Target for GaAs (wurtzite): a band gap of 1.086 eV, within 0.040 eV. I change the thickness of a film with (10-10) faces and calculate each setting with PBEsol in SIESTA. I can only run the calculations at 3.4, 6.9, 10.3 and 13.7 Å.

First setting tried: 3.4 Å. Result: 1.839 eV.

My starting point was already at the end of the range, and the result there was too high. That leaves only one direction to go, so the next run was 6.9 Å, which gave 1.168 eV.

Closer, but not there yet. Going further in the same direction, 10.3 Å gives 1.064 eV.

That matches 1.086 eV within tolerance. Done.

For the record, these are all the runs in the order they were made.

```
thickness (Å)  band gap (eV)
3.4                    1.839
6.9                    1.168
10.3                   1.064
```